**The biaxial strain in the (11-20) plane at which NaTaN2 (R-3m) reaches the wanted mean nearest-neighbour distance**

To find the biaxial strain in the (11-20) plane that gives NaTaN2 (R-3m) a mean nearest-neighbour distance of 2.153 Å (within 0.002 Å), I ran Quantum ESPRESSO with PBEsol at several settings. The calculations can only be done at -2.4, -1.6, -0.8 and 0 %, so those are the values to pick from.

The first run, at -0.8 %, gave 2.181 Å. The value is too high. From physics, stretching a crystal usually moves its atoms apart. So the next run uses -2.4 %. The result is 2.153 Å. This lies within the tolerance of the target. The search took two runs.